The question is which of 12 crystals that contain arsenic has a minimum direct gap of 1.8 eV, to within 0.1 eV. We answer it with SCAN calculations in VASP 6.6.1, one candidate at a time. All crystal structures are relaxed beforehand with r2SCAN. Each candidate's mean atomic mass, known in advance, appears in the table below.

| candidate | mean atomic mass (u) |
|---|---|
| K4MgAsP (R3m) | 40.9 |
| Al4CdAs4Te (R3m) | 64.8 |
| Al5B2As7 (R3m) | 48.6 |
| Al3GaAsP3 (Pmm2) | 39.8 |
| AlGa2In3As6 (Cm) | 80.0 |
| IrAs3 (Im-3) | 104.2 |
| Y4As2Te3 (P-43m) | 98.7 |
| Zn2As2O7 (C2/m) | 35.7 |
| Rb3Ag3As2 (R-3m) | 91.2 |
| Al4CdAs4Se (R3m) | 59.9 |
| Na2SnAs2 (Ibam) | 62.9 |
| AlIn5As6 (P3m1) | 87.6 |

In earlier results for crystals that contain arsenic, the minimum direct gap is mostly smaller where the mean atomic mass is higher. This guides which candidate we examine next.

1. The search begins with Zn2As2O7, which yields 3.0 eV.
2. Since the result is too high, the next candidate has a higher mean atomic mass. For Al4CdAs4Te (64.8 u), we obtain 1.1 eV.
3. A linear estimate from the last two points suggests a mean atomic mass near 54.1 u. The closest remaining candidate is Al5B2As7, at 48.6 u, giving 0.7 eV.
4. Contrary to the rule of thumb, Al5B2As7 lands further from the target, which shows that mean atomic mass is not all that counts. The search goes on. Being below the target, this points to a crystal with a lower mean atomic mass, and Al3GaAsP3, at 39.8 u, yields 1.8 eV.

The result identifies this crystal as the one sought.